# A target density among crystals of space group Pmm2

This section searches 11 crystals of space group Pmm2 for one with a density of 3.92 g/cm³, to within 0.20 g/cm³. Candidates are calculated one at a time with r2SCAN in GPAW 26.7.0.

The following table gives the mean atomic mass of each candidate, which is known beforehand.

```
candidate    mean atomic mass (u)
TaZn2SbAs4                  91.64
AlIn5As2P4                  72.90
MgCoPI                      60.28
GaIn3SbAs3                  95.09
Zn3HgTe2Se2                101.23
Si3Ge4Sn                    61.69
AlIn7As8                    89.38
SiSnPbC                     91.50
GaCu6Sb                     71.59
AlAgTeS                     73.63
Ni6Sn2BiSb                  92.03
```

For crystals of space group Pmm2, it is known from earlier results that the mean atomic mass and the density mostly rise together: those with a higher mean atomic mass tend to have a higher density. This served as a guide in choosing.

The first calculation is made for AlIn5As2P4 and gives 4.74 g/cm³. With the result too high, Si3Ge4Sn is chosen next for its lower mean atomic mass of 61.69 u. It gives 4.45 g/cm³. This is too high, so a crystal with a lower mean atomic mass is tried next: MgCoPI, whose mean atomic mass is 60.28 u. It gives 3.86 g/cm³. This value meets the target within the tolerance, so this crystal is the one being looked for.